At which biaxial strain in its plane does the ionisation energy of GeSnSe2 (single layer) come to 5.116 eV, within 0.020 eV? We answer this with rev-vdW-DF2 calculations in VASP. Calculations are available only at 0, +1.5, +3 and +4.5 %.

The first run, at 0 %, gives 4.952 eV.

Because the first run, at the end of the range, produced a value below the target, the search continued on the only side left. The run at +3 % gave 5.225 eV.

A straight line through the two most recent points meets the target near +1.8 %. The run at +1.5 %, the nearest possible setting, yields 5.112 eV.

The result meets the target of 5.116 eV within the tolerance, ending the search after three runs.